### Selecting a crystal from crystals of space group Pmm2 that contain antimony by its density of states near the Fermi level

The aim is to find, among 10 crystals of space group Pmm2 that contain antimony, a crystal with a density of states near the Fermi level of 0.408 states/eV per atom, accepted within 0.010 states/eV per atom. Each candidate is calculated separately with PBE, using SIESTA 5.4.2.

The table below lists the mean nearest-neighbour distance of each candidate, taken from earlier calculations.

```
candidate  mean nearest-neighbour distance (Å)
TiFeSb2O6                                 1.95
AlGaSbN                                   2.17
In3Au3Sb2                                 2.82
In3Ni3Sb2                                 2.61
La2Au3Sb                                  2.94
TiAlSb2O6                                 1.94
ScTiSb2O6                                 1.99
InBSbP                                    2.24
In3Cu3Sb2                                 2.68
Hg3SbP                                    2.77
```

Earlier results for crystals of space group Pmm2 that contain antimony show that those with a larger mean nearest-neighbour distance mostly have a higher density of states near the Fermi level. The next candidate is chosen with this in mind.

1. Starting with TiAlSb2O6, the calculated density of states near the Fermi level is 0.243 states/eV per atom.
2. To bring the value up, the next candidate should have a larger mean nearest-neighbour distance. The choice is In3Ni3Sb2, at 2.61 Å, which gives 0.661 states/eV per atom.
3. The last two results, joined by a straight line, meet the target at a mean nearest-neighbour distance of about 2.20 Å. Of the remaining crystals, AlGaSbN (2.17 Å) is closest. It gives 0.302 states/eV per atom.
4. By a straight line through the two latest results, the target lies near a mean nearest-neighbour distance of 2.30 Å. So next is InBSbP, at 2.24 Å: 0.465 states/eV per atom.

The search over four runs did not find the crystal it was looking for. Based on the guiding rule and the values obtained, its mean nearest-neighbour distance should lie between 2.17 Å and 2.24 Å. No untried candidate falls in this window. The value closest to the aim was 0.465 states/eV per atom, for InBSbP.